Among 9 films that contain oxygen, a crystal with an electron affinity of 4.600 eV, within 0.100 eV, was sought by calculating the electron affinity of one candidate after another with PBE in GPAW. The atomic positions and cell shapes had been optimized beforehand with PBEsol. The table below lists the candidates together with their band gap, taken from earlier calculations.

| candidate | crystal structure | film | band gap (eV) |
|---|---|---|---|
| RbSO2F(001) | P2_1/m | 6.8 Å | 4.416 |
| Ta2O5(100) | Pmmn | 5.8 Å | 2.137 |
| CsCNO(001) | Pnma | 11.2 Å | 4.436 |
| Zn5Cd3Hg2O10(11-20) | – | 8 Å, Hg at the surface | 1.095 |
| ZrO2(001) | – | 8 Å, Zr at the surface | 2.816 |
| ZrTiO4(100) | I-4m2 | 7.8 Å | 2.907 |
| CdSO4(100) | Pmn2_1 | 13.0 Å | 2.919 |
| SiO2(110) | C222_1 | 4.3 Å | 5.958 |
| Y2Si3N4O3(100) | P-42_1m | 3.8 Å | 2.573 |

The choice was guided by earlier results for films that contain oxygen, in which a larger band gap usually accompanied a smaller electron affinity.

The initial candidate, SiO2(110), has a calculated electron affinity of 2.096 eV. This is too low, so a crystal with a smaller band gap is taken next: CdSO4(100), with a band gap of 2.919 eV. It gives 4.537 eV. Its result meets the target of 4.600 eV within the tolerance, which identifies it as the crystal sought.